The task in this exercise is to find the share of Ge replaced by P that brings the lattice parameter b of Ge4Sn (C2/m) to 4.3624 Å, to within 0.0080 Å, using PBE as implemented in the unnamed plane-wave code. Calculations are available only at the following settings: 0, 4.17, 6.25 and 12.5 %.

We begin at 0 % and obtain 4.2035 Å.

Here the first result is too low, and it came from an extreme setting. That leaves settings on one side only. Taking 4.17 % next, we obtain 4.2190 Å.

Moving further in the same direction, to 12.5 %, we obtain 4.3679 Å.

Since this result is within the tolerance of the target, no further run is needed.